### Searching crystals of space group P-6m2 for a chosen Debye temperature

To find which of 12 crystals of space group P-6m2 reaches a Debye temperature of 257.9 K, to within 20.0 K, the candidates go through PET-MAD-S 1.6 calculations in UPET 0.3.1 one at a time.

Each candidate's mean nearest-neighbour distance has been calculated before. The values are as follows.

```
candidate,mean nearest-neighbour distance (Å)
HfAlN2F,1.9227
TiNbAlC,2.3136
KSnPBr2,2.7782
Ti4InGeC2,2.3095
ZrHf3Nb4N8,2.2271
BaAlSn,3.0371
La2TiMoN4,2.2739
W2Mo3N5,2.1573
BaAlGe,2.8783
TiNb2MoN4,2.1632
Ti7NbS8,2.4868
Ca2Cu2AsP,2.5910
```

The search is guided by earlier results for crystals of space group P-6m2, in which a larger mean nearest-neighbour distance usually came with a lower Debye temperature.

1. We begin with Ca2Cu2AsP. Its Debye temperature comes out as 405.5 K.
2. That is too high, so the next candidate should have a larger mean nearest-neighbour distance: BaAlGe, at 2.8783 Å. It gives 301.3 K.
3. A straight-line estimate from the last two runs calls for a mean nearest-neighbour distance of around 2.9980 Å. Next comes BaAlSn, the nearest remaining candidate at 3.0371 Å, which gives 245.2 K.

This crystal meets the target, and the search stops here.